Searching among crystals of three elements for a wanted density

The question here was which of the 13 crystals of three elements reaches a density of 3.01 g/cm³ to within 0.30 g/cm³. I used MACE-MPA-0 in MACE and calculated the candidates one after the other.

I started from the known mean atomic mass of the candidates, listed below.

| candidate | structure | mean atomic mass (u) |
|---|---|---|
| Al3In3Ni4 | P2/m | 66.02 |
| Fe3Co2Cu7 | P-4m2 | 60.85 |
| Mo6SiAs | Pm-3 | 84.84 |
| ZrMnO3 | R3c | 38.83 |
| Cr3GeN | R-3m | 48.52 |
| LiMgP | half-Heusler | 20.74 |
| Sc6NiTe2 | P-62m | 64.85 |
| Mn2ZnAl | P4/mmm | 50.56 |
| Fe7Co5Pt2 | Cmmm | 76.84 |
| InCuO2 | P-6m2 | 52.59 |
| Mg4ZnS5 | I4/m | 32.29 |
| YCo3Ni2 | Cmmm | 63.85 |
| Al3AsP2 | Imm2 | 36.30 |

For crystals of three elements, earlier results suggest that the density is mostly higher when the mean atomic mass is higher. I used this rule to pick candidates.

I began the search with Sc6NiTe2 and obtained 4.94 g/cm³.

This was too high, so I chose a crystal with a lower mean atomic mass next: Mn2ZnAl, whose mean atomic mass is 50.56 u. It gave 6.28 g/cm³.

For Mn2ZnAl, the value went in the wrong direction, which shows that the mean atomic mass alone does not decide the result. I kept on with the search. Because the result was too high, I looked for a lower mean atomic mass and chose Mg4ZnS5 at 32.29 u. I got 3.06 g/cm³.

That meets the target of 3.01 g/cm³ within the tolerance, so this is the crystal I wanted, found after three runs.